# Setting the maximum zone-centre phonon frequency without LO shift of TiH2 (I4/mmm) by varying the biaxial strain in the (110) plane

We seek the biaxial strain in the (110) plane at which TiH2 (I4/mmm) has a maximum zone-centre phonon frequency without LO shift of 1368.16 cm⁻¹. A deviation of 1.00 cm⁻¹ is accepted. The maximum zone-centre phonon frequency without LO shift is calculated with PBEsol, using Quantum ESPRESSO. Only the settings -1, -0.5, 0, +0.5 and +1 % can be computed. Values between them are not available.

A first calculation at 0 % yields 1373.68 cm⁻¹.

The value is too high, but one run gives no direction. A further run at +0.5 % is needed. It yields 1367.49 cm⁻¹.

This is within the tolerance. No further run is needed.